Finding a crystal with a set minimum direct gap among crystals that contain yttrium

This part of the report searches 9 crystals that contain yttrium for one with a minimum direct gap of 4.24 eV, within 0.10 eV, and the minimum direct gap of each candidate is calculated in turn with AM05 in ABINIT. All calculations were done on structures that had previously been relaxed with PBEsol.

The table below lists the known mean atomic mass of all the candidates.

| candidate | structure | mean atomic mass (u) |
|---|---|---|
| YAlO3 | Imma | 32.78 |
| LuYSi2O7 | C2 | 39.28 |
| LuYO3 | P3m1 | 62.37 |
| YAlO3 | R-3c | 32.78 |
| La2YScBe4O10 | P1 | 33.76 |
| Y3AlN4 | P3m1 | 43.72 |
| YScSi2O7 | C2 | 27.46 |
| LaYSi2O7 | C2 | 36.00 |
| YSc4InN6 | Cm | 38.97 |

For crystals that contain yttrium, earlier results indicate that a higher mean atomic mass usually goes together with a smaller minimum direct gap. This helped in deciding which candidate to try.

The search begins with YAlO3 (R-3c), for which the calculation gives 5.13 eV. As this is too high, a crystal with a higher mean atomic mass was needed, so YSc4InN6 (mean atomic mass of 38.97 u) came next and gave 1.10 eV. According to a straight line through the last two results, a mean atomic mass of about 34.15 u should meet the target. The closest of the remaining crystals is La2YScBe4O10, with 33.76 u, which gives 4.27 eV. This meets the target of 4.24 eV within the tolerance, so the search ends with this crystal after three runs.